**Finding a target band gap within crystals that contain nitrogen**

Using PBE in CP2K, I calculate the band gap of 10 crystals that contain nitrogen one at a time until one gives 0.886 eV within 0.100 eV. Before these calculations, the structures were relaxed with PBEsol. The table gives the known mean atomic mass of each candidate.

| candidate | structure | mean atomic mass (u) |
|---|---|---|
| Ge2SiN4 | Imma | 32.8 |
| ZrN | rock salt | 52.6 |
| Nb4CrN5 | P-6m2 | 49.4 |
| Ge3Sn3N8 | P-6 | 49.0 |
| Sc2GaN3 | P-3m1 | 33.6 |
| CaInTlN2 | Cm | 77.5 |
| Sn2CN4 | Aea2 | 43.6 |
| BaSnC2S2N2Cl2 | Pm | 44.3 |
| TiMoN2 | R-3m | 43.0 |
| GaIn2N3 | Pm | 56.9 |

Earlier results for crystals that contain nitrogen show that those with a higher mean atomic mass mostly have a smaller band gap. I used this to choose among the candidates.

For Sn2CN4, the first candidate, I get 1.874 eV. That is too high, so I take a crystal with a higher mean atomic mass next: GaIn2N3, with 56.9 u. It gives 0.000 eV. A straight line through the last two results puts the target at a mean atomic mass of about 50.6 u. Of the remaining candidates, Nb4CrN5 comes nearest (49.4 u), and it gives 0.000 eV. To bring the value up, I pick BaSnC2S2N2Cl2, with a lower mean atomic mass (44.3 u), and get 2.527 eV. A linear estimate gives a mean atomic mass of about 47.6 u. The nearest remaining candidate is Ge3Sn3N8 with 49.0 u, and its result is 0.901 eV. This crystal meets the target of 0.886 eV, which ends the search.